Search among sheets that contain niobium for a target work function

Target: a work function of 6.092 eV, within 0.030 eV. Candidates: 12 sheets that contain niobium. Each is calculated in turn with PBE+D3(BJ) in VASP 6.6.1.

The mean nearest-neighbour distance of each candidate is known from earlier calculations. The table lists them.

| candidate | form | mean nearest-neighbour distance (Å) |
|---|---|---|
| NbWSe4 | 2 layers | 2.57 |
| NbMoSe4 | single layer | 2.55 |
| NbWS4 | 3 layers | 2.42 |
| NbS2 | parallel, S over a deeper S | 2.47 |
| ScNbS4 | 2 layers | 2.46 |
| NbSeS | single layer | 2.51 |
| TaNbS2O2 | single layer | 2.19 |
| Nb3Cl8 | 3 layers | 2.47 |
| Nb2WMoS8 | 2 layers | 2.42 |
| ScNbSe4 | 2 layers | 2.60 |
| HfNbS4 | 2 layers | 2.49 |
| NbMoSe2S2 | single layer | 2.46 |

For sheets that contain niobium, earlier results indicate that the work function is mostly smaller where the mean nearest-neighbour distance is larger. The search uses this to decide which candidate to try.

Run 1 is HfNbS4. Its work function comes out as 5.374 eV.

That is too low. So the next candidate has a smaller mean nearest-neighbour distance: NbWS4, with 2.42 Å. It gives 5.914 eV.

Below the target. A smaller mean nearest-neighbour distance is needed, so TaNbS2O2 comes next, with 2.19 Å. Its result is 6.066 eV.

This is the one that was looked for, with the target of 6.092 eV met.